For NaInCl4 (R-3m), we seek the pressure that brings the band gap to 2.053 eV, allowing a deviation of 0.020 eV. The values come from VASP calculations with revTPSS. Geometries were taken from an earlier relaxation with PBEsol. Calculations are available at 0, 1.5, 3 and 4.5 GPa and at no other settings.

Starting at 1.5 GPa gives a value of 2.185 eV.
This is too high. Since a single run does not show in which direction to move, a second run is made at 0 GPa. It gives 2.059 eV.
This lies within the tolerance of the target, and the search ends after two runs.